## Which pressure gives ZnS (zinc blende) the wanted volume per atom

For ZnS (zinc blende), the pressure is sought that brings the volume per atom to 17.7 Å³, within 0.1 Å³, using PET-OMAD-S calculations in UPET. Only the settings 0, 2.5, 5, 7.5 and 10 GPa can be computed.

Run one, at 0 GPa: 19.2 Å³.
It is known that pressure lowers the volume per atom. The value so far is too high, so the search continues with 2.5 GPa, which yields 18.6 Å³.
The last step went the right way but not far enough. The next run, further on at 7.5 GPa, gives 17.7 Å³.
This matches the target within the tolerance. The search ends here, after three runs.